For GaInP2 (R3m), the goal is a minimum direct gap of 0.530 eV, with a tolerance of 0.006 eV. The setting to vary is the biaxial strain in the (0001) plane, and each run is a PBE calculation in VASP. The available runs cover -0.75, 0, +0.75 and +1.5 % and nothing in between.

The search opens at +1.5 %, where the result is 0.458 eV.

The search began at one boundary of the settings, where the value proved too low. Moving to the only side left, it tries +0.75 % and finds 0.493 eV.

A linear estimate based on the last two runs lands at about -0.04 %, so the next run uses 0 %, the nearest available setting. It gives 0.531 eV.

With the target reached within the tolerance, no further runs are needed. In total the search took three runs.